We require the biaxial strain in the (001) plane that brings the density of WMo (Cmmm) to 15.660 g/cm³ (tolerance 0.040 g/cm³). Runs were made with VASP 6.6.1 at the revTPSS level. The settings that can be calculated are -4.5, -3, -1.5 and 0 %. Values in between cannot be run.

At 0 % the result is 14.818 g/cm³. The value so far is too low. Since stretching a crystal usually lowers its density, the next setting is -1.5 %, on the side this indicates. It gives 15.076 g/cm³. On a linear estimate the target lies at roughly -4.9 %, so the next run was at -4.5 %. It gives 15.636 g/cm³. This meets the target of 15.660 g/cm³ within tolerance. The search is complete after three runs.